At what pressure does H12C20S (P-1) have a band gap of 1.03 eV, within 0.02 eV? This is determined by calculation, using MN12-SX in VASP. Before these calculations, all structures had been relaxed using rVV10. Runs are limited to 0, 1, 2 and 3 GPa, and no intermediate settings are available.

The first run, at 0 GPa, gives 1.26 eV.

Because the first setting was at the edge of the range and its value was too high, the remaining settings all lie in one direction. 1 GPa follows and returns 1.12 eV.

On a linear estimate the target lies at roughly 1.6 GPa, so the next run was at 2 GPa. It gives 1.03 eV.

The result is within tolerance of the target of 1.03 eV, and the search closes here.